**Pressure needed for a chosen density in CdO (rock salt)**

Goal: find the pressure that gives CdO (rock salt) a density of 8.205 g/cm³, to within 0.040 g/cm³. Each run is an r2SCAN calculation in VASP. The search is limited to 0, 4, 8 and 16 GPa. Runs at other settings are not possible.

First run: 16 GPa, giving 8.826 g/cm³. The value so far is too high. Since pressure raises the density, the next setting is 4 GPa. It gives 8.295 g/cm³. Right direction, but too short. We continue to 0 GPa and get 8.088 g/cm³. Neighbouring settings 0 GPa and 4 GPa bracket the target of 8.205 g/cm³. Neither result is close enough. The nearer one is 4 GPa, with 8.295 g/cm³. A straight line between them meets the target at about 2.3 GPa.